# Determination of the thickness of a film with (10-10) faces at which KAgBr2 (P-3m1) attains a specified mean nearest-neighbour distance

The aim is a mean nearest-neighbour distance of 2.857 Å (tolerance 0.002 Å) for KAgBr2 (P-3m1), to be reached by adjusting the thickness of a film with (10-10) faces. All runs are carried out with GPAW at the PBEsol level. No settings other than 3.7, 7.3, 11 and 14.7 Å are available for runs.

At 11 Å, a value of 2.896 Å is obtained. Too high a value is obtained, and with one run alone the direction cannot be judged. A second run at 7.3 Å gives 2.882 Å. The change was in the right direction but too small. A run further on, at 3.7 Å, gives 2.856 Å. Agreement with the target within the tolerance is reached, and the search is closed, three runs having been made.